The aim is to find the biaxial strain in the (0001) plane that gives TiTaSi2 (R-3m) a density of 7.41 g/cm³, to within 0.01 g/cm³. Runs with PBEsol in VASP settle the question. Runs are available only at the following settings: -3, -2, -1 and 0 %.

The search starts at 0 %, which gives 7.28 g/cm³. So far the result is too low. It is known that stretching a crystal usually lowers its density, which points the search toward −2 %. That run gives 7.36 g/cm³.

Drawing a straight line through the last two results puts the target near −3.2 %. The closest setting on offer is −3 %, and it gives 7.42 g/cm³. That falls within the tolerance, which completes the search in three runs.

All runs from this section are collected below, in the order in which they were made.

\begin{tabular}{lr}
\hline
strain (\%) & density (g/cm³) \\
\hline
0 & 7.28 \\
-2 & 7.36 \\
-3 & 7.42 \\
\hline
\end{tabular}